## Search over biaxial strain in the (0001) plane for a target volume per atom of GaInO3 (P6_3/mmc)

The question was at which biaxial strain in the (0001) plane the volume per atom of GaInO3 (P6_3/mmc) reached 11.317 Å³, within 0.020 Å³. I answered it with calculations using r2SCAN in the unnamed code. The calculations could only be run at -1.6, -0.8, 0, +0.8 and +1.6 %.

At +0.8 %, the first result was 11.600 Å³. The result so far was too high, and stretching a crystal usually gives it more volume. That pointed to 0 % as the next setting, which gave 11.505 Å³. From a linear estimate based on the last two runs, the target lay at about −1.58 %. I used −1.6 %, the nearest setting available, and got 11.305 Å³. Since that was close enough to 11.317 Å³, no further runs were needed.